To see where the volume per atom of BaTiO3 (cubic perovskite) comes to 11.767 Å³ within 0.040 Å³, I varied the biaxial strain in the (110) plane and calculated each case with PBEsol in Quantum ESPRESSO 7.5. I can't choose the setting freely. The runs can be done at -4.5, -3, -1.5 and 0 % and at no other values.

My first run, at −3 %, gave 12.007 Å³.

The last result was too high, and since stretching a crystal usually gives it more volume, −4.5 % was the sensible next setting. That run gave 11.755 Å³.

That falls within the tolerance, so I did not need further runs. It took two runs in all.

Interpolating between the runs, exactly 11.767 Å³ would be reached at about −4.43 %.